Which of 15 crystals of space group Pm has a Debye temperature of 256.10 K, within 6.00 K? The Debye temperature is calculated with PBEsol in VASP, one candidate at a time.

The table lists the known mean atomic mass of every candidate.

```
candidate      mean atomic mass (u)
Ga4SeS3                          57
In3SbAsP                         95
In4SeS3                          79
Ga4Sb2AsP                        79
Al4SeS3                          35
AlGaIn2SeS3                      63
Mg4Te2SeS                        58
Al2In2AsP3                       56
Bi3Sb                           187
Zn4TeSeS2                        67
Al4SbAs2P                        51
CaY2TeSe3                        83
Al2GaInSb2As2                    79
K2Y2S3O                          46
Na2Sb2TeSe3                      82
```

For crystals of space group Pm, earlier results link the mean atomic mass to the Debye temperature: where the mean atomic mass is higher, the Debye temperature is mostly lower. The choice of candidates follows this.

The first candidate is Al4SeS3, with a Debye temperature of 284.68 K.

With the value too high, the next candidate is Al4SbAs2P, with a higher mean atomic mass (51 u). It yields 371.30 K.

With Al4SbAs2P, the result moves the wrong way despite the rule of thumb, so the mean atomic mass does not explain everything. The search proceeds. With the value too high, the next candidate is In3SbAsP, with a higher mean atomic mass (95 u). It yields 232.71 K.

The last two results, joined by a straight line, point to a mean atomic mass of about 88 u. CaY2TeSe3, at 83 u, is the closest left and gives 257.20 K.

The search ends with this crystal, which meets the target of 256.10 K after four runs.